### Search for a minimum direct gap target among crystals of space group Cmcm

Target: minimum direct gap = 3.20 eV ± 0.20 eV. Candidates: 12 crystals of space group Cmcm. Method: LDA in VASP, one candidate per run. Earlier calculations give the following values of volume per atom for the candidates.

```json
[
  {"candidate": "MgSiO3", "volume per atom (Å³)": 8.0},
  {"candidate": "BaBiClO2", "volume per atom (Å³)": 20.7},
  {"candidate": "MgTi2O5", "volume per atom (Å³)": 11.0},
  {"candidate": "VAlO4", "volume per atom (Å³)": 10.5},
  {"candidate": "CaSn2O5", "volume per atom (Å³)": 14.0},
  {"candidate": "CaHf2O5", "volume per atom (Å³)": 13.9},
  {"candidate": "Ag2S", "volume per atom (Å³)": 18.3},
  {"candidate": "LaPO4", "volume per atom (Å³)": 11.2},
  {"candidate": "Ag2Se", "volume per atom (Å³)": 20.8},
  {"candidate": "CaTi2O5", "volume per atom (Å³)": 14.2},
  {"candidate": "AgAuS", "volume per atom (Å³)": 18.9},
  {"candidate": "SiGe3", "volume per atom (Å³)": 21.8}
]
```

Among crystals of space group Cmcm, a larger volume per atom has in earlier results mostly gone with a smaller minimum direct gap. The choice of candidates follows this rule. The first candidate is CaSn2O5, with a minimum direct gap of 1.83 eV. Since the value lies below the target, VAlO4 is chosen for its smaller volume per atom of 10.5 Å³. It yields 3.12 eV. With this result the crystal matches the target of 3.20 eV within the tolerance, and the search stops.